The question was which of 11 crystals of three elements has a band gap of 6.65 eV, within 0.20 eV. The band gap had to be calculated with PBE0@PBE in GPAW for one candidate at a time. The calculations used crystal structures that had previously been relaxed with PBEsol.

Each candidate's mean atomic mass, known in advance, is given below:

| candidate | structure | mean atomic mass (u) |
|---|---|---|
| Ba2PbAs2 | Cmc2_1 | 126.34 |
| ZrGeO4 | I4_1/a | 37.98 |
| CsPbI3 | Amm2 | 144.16 |
| Si4GeC5 | P3m1 | 24.50 |
| CaY2Se4 | spinel | 76.25 |
| MgGeAs2 | I-42d | 61.69 |
| Si2GeN4 | Pm | 26.40 |
| Si3GeO8 | C2/m | 23.74 |
| K2PtH4 | I4/mmm | 39.62 |
| Al2GaN3 | I4/mmm | 27.62 |
| BaPb2S3 | P-3m1 | 107.98 |

The search was guided by a trend seen in earlier results for crystals of three elements, namely that a higher mean atomic mass mostly comes with a smaller band gap.

The first candidate was Si4GeC5, for which the band gap came out as 3.11 eV. This value is too low. A lower mean atomic mass was called for, so I chose Si3GeO8, at 23.74 u, which gave 6.78 eV. This crystal is therefore the one sought, found after two runs.